# Volume per atom of GaS (P6_3/mmc) as a function of strain along [11-20] under uniaxial stress

The search determines the strain along [11-20] under uniaxial stress at which the volume per atom of GaS (P6_3/mmc) reaches 21.79 Å³ to within 0.02 Å³, using r2SCAN+D3(BJ) calculations in GPAW. Results are available solely for 0, +1, +2 and +3 %.

At 0 % the result is 21.58 Å³. The value so far is too low. Since stretching a crystal usually gives it more volume, the next run uses +2 %, which gives 21.79 Å³. The result matches the target of 21.79 Å³ within the tolerance, so the search ends after two runs.